### Working out the biaxial strain in the (001) plane needed for a given volume per atom in NbMoSi2Ge2 (Pm)

We used Quantum ESPRESSO 7.5 with PBE to work out which biaxial strain in the (001) plane gave NbMoSi2Ge2 (Pm) a volume per atom of 15.926 Å³, allowing 0.040 Å³ either way. Only the settings -1.5, -0.75, 0, +0.75 and +1.5 % are admissible for the calculations.

We opened with a run at 0 %. It returned 15.738 Å³.
At this point the value was too low. We knew that stretching a crystal usually gives it more volume, so we moved to +0.75 %, which gave 15.921 Å³.
That landed within the tolerance, which ended the search.